**Which biaxial strain in the (010) plane gives FeCoB2 (Pmn2_1) the strain normal to the plane we want**

So for FeCoB2 (Pmn2_1), we're looking for the biaxial strain in the (010) plane where the strain normal to the plane comes out at -1.01 %, within 0.20 %. The runs are PBEsol, done in VASP 6.6.1. We can't pick any setting we like. We can run at -1.5, -0.75, +0.75 and +1.5 %, and only there.

The first run is at +1.5 %, and it gives -1.72 %. Our value is too low. Because a crystal that is stretched in a plane usually gets thinner across it, the next step is +0.75 %. It gives -0.91 %. That is close enough to -1.01 %. The search is done after two runs. Interpolated between the runs, the setting for exactly -1.01 % is about +0.843 %.